Memo: which of the crystals that contain hafnium meets the wanted formation energy

Goal: among 13 crystals that contain hafnium, find one with a formation energy of −0.5564 eV/atom within 0.1000 eV/atom. The formation energy is computed with PBE in GPAW 26.7.0 for one candidate after another.

Known values of the mean atomic mass for all candidates:

| candidate | mean atomic mass (u) |
|---|---|
| HfZn4SnO8 (P2/m) | 49.05 |
| ZrHfSe4 (Pmmn) | 97.60 |
| HfTaSi2 (Pmmm) | 103.90 |
| HfS2 (P2_1/c) | 80.87 |
| HfTaC (P3m1) | 123.82 |
| HfTiO2 (P-6) | 64.59 |
| HfTiC2 (P6_3mc) | 62.59 |
| BaSrHf2O6 (P4/nbm) | 67.79 |
| HfZnCu2O4 (P-3m1) | 54.37 |
| HfRhSi (P-62m) | 103.16 |
| HfPt5 (F-43m) | 192.32 |
| HfNbO4 (I-4m2) | 55.90 |
| HfC (P6_3/mmc) | 95.25 |

Among crystals that contain hafnium, a higher mean atomic mass has mostly gone with a higher formation energy in earlier results, so I chose the next candidate on that basis.

For HfTiO2, the first candidate, I get −2.5145 eV/atom. The value lies below the target, which points to a higher mean atomic mass. The next candidate is HfTaC, with 123.82 u, and it yields −0.6225 eV/atom. That matches the target of −0.5564 eV/atom, and the search ends after two runs.